**Which biaxial strain in the (0001) plane gives KNbO3 (R3m) the wanted band gap**

Goal: a band gap of 3.99 eV for KNbO3 (R3m), within 0.02 eV, by choice of biaxial strain in the (0001) plane. The runs are done with G0W0@PBE in VASP. Structure relaxation was done separately, with PBE, before these runs. Only the settings -0.8, 0, +0.8 and +1.6 % are available for runs.

We start at 0 % and obtain 3.86 eV. The result falls short of the target. A second run at +0.8 % is needed to see the trend, and it yields 3.95 eV. The direction was right, the step too short. Going further to +1.6 % gives 4.05 eV. No available setting meets the target of 3.99 eV. It lies between the results for the neighbouring settings +0.8 % and +1.6 %, but both miss the tolerance. The best of the two is +0.8 %, which gives 3.95 eV. Linear interpolation places the target near +1.12 %.

Below, the runs described above are listed in the order they were made.

\begin{tabular}{lr}
\hline
strain (\%) & band gap (eV) \\
\hline
0 & 3.86 \\
0.8 & 3.95 \\
1.6 & 4.05 \\
\hline
\end{tabular}